Search over biaxial strain in the (001) plane for the mean nearest-neighbour distance of V2MoO8 (Cmm2)

At which biaxial strain in the (001) plane does V2MoO8 (Cmm2) reach a mean nearest-neighbour distance of 1.716 Å, within 0.002 Å? Runs with PBEsol in the unnamed plane-wave code answer this. The available settings are -2, -1, 0, +1 and +2 %, and no others can be run.

First run at 0 % gives 1.724 Å. As stretching a crystal usually moves its atoms apart, a value that is too high calls for a step toward -2 %. That run gives 1.710 Å. Drawing a line through the last two results gives about -1.1 %. At -1 % the result is 1.717 Å. This result is close enough to 1.716 Å, and the search ends.